We run VASP with PBEsol on Zn4CdTe5 (I-4m2) and change the pressure until the lattice parameter a lands on 4.2193 Å, within 0.0080 Å. We can only run calculations at 0, 2, 4 and 6 GPa, so those are the settings we have to work with.

Our first try is at 0 GPa, and it comes out at 4.3443 Å. Right now we are too high. Here the physics helps: pressure usually shortens the lattice parameters. That points us to 2 GPa, which gives 4.2889 Å. Fitting a straight line to the last two results, we land at roughly 4.5 GPa. The closest setting is 4 GPa, and there we get 4.2416 Å. Good direction, too short a step. We go further, to 6 GPa, and get 4.2008 Å. Here the search runs out of settings. 4.2193 Å sits between what 4 GPa and 6 GPa give, and those two are neighbours, but each falls outside the tolerance. The best we have is 6 GPa at 4.2008 Å. A straight line between their results crosses 4.2193 Å near 5.1 GPa.